### The biaxial strain in the (001) plane at which TiN (rock salt) reaches the wanted Fermi velocity

Our aim was to tune the biaxial strain in the (001) plane until the Fermi velocity of TiN (rock salt) came within 0.020 ×10⁵ m/s of 6.544 ×10⁵ m/s. All runs were done in Elk with revPBE. The structures we used were relaxed beforehand with a different method, PBE. Only the settings 0, +1.2, +2.4 and +3.6 % were possible for the runs.

At 0 %, the result is 7.031 ×10⁵ m/s. The value from the first run, at the extreme setting, was too high. With only one direction left to go, we moved on to +1.2 %. This run gave 6.865 ×10⁵ m/s. Following a straight line through the two latest points, the target should be at roughly +3.5 %. At +3.6 %, the closest setting available, we get 6.552 ×10⁵ m/s. We stopped here, since this result is within the tolerance. In total the search took three runs.